The target is a transverse speed of sound of 2.284 km/s, with a tolerance of 0.090 km/s, and the candidates are 14 crystals that contain aluminium. Their transverse speed of sound is calculated individually with SevenNet-l3i5 in SevenNet.

For all candidates the mean atomic mass is available in advance. It is listed below.

| candidate | structure | mean atomic mass (u) |
|---|---|---|
| AlB2P3 | Imm2 | 24 |
| Al8AsP7 | P3m1 | 32 |
| Nb3AlPtW3 | R3 | 132 |
| AlGa3In2P6 | P3m1 | 54 |
| Hf8Al4CN3 | P-3m1 | 99 |
| Y3AlN4 | Pm | 44 |
| LuAl2GaO6 | R3 | 39 |
| LuAl2 | cubic Laves | 76 |
| Na2AlIn | F-43m | 47 |
| AlGaO3 | R3c | 29 |
| Y2ScAlO6 | R-3 | 35 |
| Nb2AlCN2 | I4mm | 42 |
| TiAl2Mo3C2 | P3m1 | 52 |
| LaAlGe | I4_1md | 80 |

In earlier results for crystals that contain aluminium, the mean atomic mass and the transverse speed of sound mostly move in opposite directions, a higher mean atomic mass corresponding to a lower transverse speed of sound. This trend directs the search.

For TiAl2Mo3C2, the first candidate, the calculation gives 3.189 km/s. Too high a result calls for a higher mean atomic mass. The candidate LaAlGe, at 80 u, gives 2.481 km/s. The last two results, connected by a straight line, point to a mean atomic mass of about 88 u. The next candidate is therefore Hf8Al4CN3, whose mean atomic mass of 99 u is closest. Its result is 2.484 km/s. The rule of thumb fails for Hf8Al4CN3, whose result moved away from the target. Factors other than the mean atomic mass evidently contribute, and further candidates are examined. Since the value is too high, the search moves to a higher mean atomic mass and takes Nb3AlPtW3 (132 u), which yields 2.270 km/s. The crystal thus meets the target of 2.284 km/s, and no further candidate is examined.